### Selection among crystals that contain aluminium by bulk modulus

We search 16 crystals that contain aluminium for a bulk modulus of 77.4 GPa, allowing a tolerance of 4.0 GPa. Each candidate is treated individually with MACE 0.3.16 at the MACE-MPA-0 level.

The mean nearest-neighbour distance of each candidate, known from earlier calculations, is listed below.

```
candidate             mean nearest-neighbour distance (Å)
Al2Ga2Sb3P (P-4m2)                                 2.5870
AlIn2P3 (I-4m2)                                    2.4928
BaZrAl4SiGe3 (Pm)                                  2.6056
YAlInN3 (P3m1)                                     2.2425
Al3GaP2N2 (Pm)                                     2.0438
Al2In4B2SbAs7 (Amm2)                               2.3821
Al4CuIr (P4/mmm)                                   2.5378
Al2CuRu (P4mm)                                     2.5707
LuAl2BiO6 (P4/mmm)                                 2.0066
Al5Ni2CuPtIr (Cm)                                  2.4802
TiAlRuBiO6 (R3)                                    1.9753
AlGa3Sb3As (Cm)                                    2.5877
Al2Ga4As5P (P1)                                    2.4423
Al2Ga2SnO8 (C2/m)                                  1.8587
Al8AsP7 (Pmm2)                                     2.3811
AlIn3As3N (P3m1)                                   2.4173
```

The choice of the next candidate is informed by earlier results for crystals that contain aluminium, in which the bulk modulus tends to be lower where the mean nearest-neighbour distance is larger.

For the first candidate, AlGa3Sb3As, the calculation yields 50.8 GPa. The result being too low, the search proceeds to Al2Ga4As5P, whose mean nearest-neighbour distance of 2.4423 Å is smaller. It returns 75.6 GPa. Accordingly, this is the crystal in question, and the search ends here.